Calculations with MEAM in LAMMPS determine the biaxial strain in the (001) plane that brings the volume per atom of FePt3 (Cmmm) to 14.256 Å³ within 0.030 Å³. Runs are possible only at 0, +1.5, +3 and +4.5 %.

At +1.5 % the value is 14.453 Å³. The value so far is too high. Since stretching a crystal usually gives it more volume, the next setting is 0 %, which gives 14.249 Å³.

That matches 14.256 Å³ within tolerance, and the search stops here, after two runs. The setting for exactly 14.256 Å³, interpolated between runs, is about +0.05 %.